## Target minimum direct gap for GeSnTeSe (Pm): search over biaxial strain in the (001) plane

The biaxial strain in the (001) plane is sought at which GeSnTeSe (Pm) has a minimum direct gap of 0.86 eV, to within 0.01 eV. The minimum direct gap is calculated with r2SCAN+rVV10 using VASP 6.6.1. Calculations are available only at the following settings: -1.5, 0, +1.5 and +3 %.

At 0 %, the first run yields 0.81 eV. The result falls short of the target. To establish the direction, a second run is made at +3 %. It gives 0.91 eV. Linear estimation from the last two runs places the target near +1.5 %. The closest available setting, +1.5 %, gives 0.86 eV. The deviation from the target is within the tolerance. The search therefore ends.